# Tuning the mean nearest-neighbour distance of TiCu (P4/nmm) by biaxial strain in the (001) plane

Target: mean nearest-neighbour distance of 2.6024 Å for TiCu (P4/nmm), within 0.0020 Å. Setting to vary: biaxial strain in the (001) plane. Calculations with PBEsol in the unnamed code. The available settings are 0, +1, +2 and +3 %. Nothing in between can be run.

Run 1, at 0 %, gives 2.5646 Å. +1 % is next, because stretching a crystal usually moves its atoms apart and the value so far is too low. It gives 2.5761 Å.

By a straight line through the last two points, the target lies at about +3.3 %. The run at +3 %, the closest setting available, gives 2.6025 Å. Close enough to 2.6024 Å. Search done after three runs.